The volume per atom of FeNi3B2 (Fmm2) is to be brought to 8.80 Å³, within 0.01 Å³, by choosing the biaxial strain in the (100) plane. Each run is a PET-OMat-S calculation in UPET. The runs are restricted to -0.75, 0, +0.75 and +1.5 %, and no other settings are available.

The first run, at +0.75 %, gives 8.88 Å³. The value so far is too high. Since stretching a crystal usually gives it more volume, the next setting to try is 0 %, which gives 8.81 Å³. This is within the tolerance of the target, so the search ends here.